# Single layers: selection of a candidate by electron affinity

Among 11 single layers, one with an electron affinity within 0.050 eV of 4.368 eV is sought. Calculations are performed with optB86b-vdW in VASP for a single candidate at a time. The geometries were taken from an earlier relaxation with PBE.

The candidates and their band gap, as known from earlier calculations, are given in the table below.

| candidate | band gap (eV) |
|---|---|
| Hf3SeS5 | 1.1 |
| WS2 | 1.8 |
| SiPS3 | 1.5 |
| WMo3S8 | 1.7 |
| WMoS4 | 1.7 |
| Sb2TeSe2 | 0.8 |
| HfTiS4 | 0.5 |
| SnPS3 | 1.6 |
| BiSbSe3 | 0.6 |
| W3MoS8 | 1.8 |
| InS | 1.7 |

Among single layers, a larger band gap has in earlier results mostly gone with a smaller electron affinity, and the selection is guided accordingly.

1. WMoS4 is calculated first. Its electron affinity is 4.284 eV.
2. As the result falls short of the target, the next candidate should have a smaller band gap. SnPS3, at 1.6 eV, is chosen and yields 4.350 eV.

The search among the crystals is therefore complete, with this crystal meeting the target of 4.368 eV.